Using rev-vdW-DF2 in VASP, the biaxial strain in the (0001) plane was adjusted from run to run to bring the volume per atom of C (R-3m) to 8.926 Å³, within 0.040 Å³. The available settings are limited to -2, -1, 0, +1 and +2 %.

Starting at 0 %, the value obtained is 8.752 Å³.

It is known that stretching a crystal usually gives it more volume. As the value at this point was too low, +1 % was chosen next and returned 8.946 Å³.

As this is close enough to the target of 8.926 Å³, no further runs were needed.

An interpolation between the calculated points places exactly 8.926 Å³ at about +0.90 %.